### Screening crystals that contain carbon by maximum zone-centre phonon frequency without LO shift

Among 14 crystals that contain carbon, we look for a maximum zone-centre phonon frequency without LO shift of 974 cm⁻¹ within 40 cm⁻¹, running MACE-MPA-0+D3(BJ) calculations in MACE for one candidate at a time. The candidates and their mean nearest-neighbour distances, known from earlier calculations, appear in the table.

\begin{tabular}{lrr}
\hline
candidate & structure & mean nearest-neighbour distance (Å) \\
\hline
ZrSiC2 & P3m1 & 2.0000 \\
Ge2CO2 & I-4m2 & 1.8633 \\
Si2SnCO8 & C2 & 1.5651 \\
Al2AsCNO & R-3m & 1.9645 \\
Si3CO8 & P3m1 & 1.5072 \\
YGaCO & P6\_3mc & 2.0545 \\
Na2C2SN2O & Pm & 1.5454 \\
ZnSe3C & R-3c & 2.0225 \\
Ge2CO6 & C222 & 1.5523 \\
Si7SnC8 & Cm & 1.8955 \\
Ti2CO6 & C2 & 1.5782 \\
KLaC2O6 & Cm & 1.5498 \\
SiC & zinc blende & 1.8863 \\
YScCO & P6\_3mc & 2.1566 \\
\hline
\end{tabular}

Earlier results for crystals that contain carbon show that those with a larger mean nearest-neighbour distance mostly have a lower maximum zone-centre phonon frequency without LO shift, and this guides the choice.

We start with Si3CO8, which gives 1343 cm⁻¹. We are above the target and move to a larger mean nearest-neighbour distance: Ti2CO6, at 1.5782 Å, yields 947 cm⁻¹. This crystal meets the criterion, and the search closes.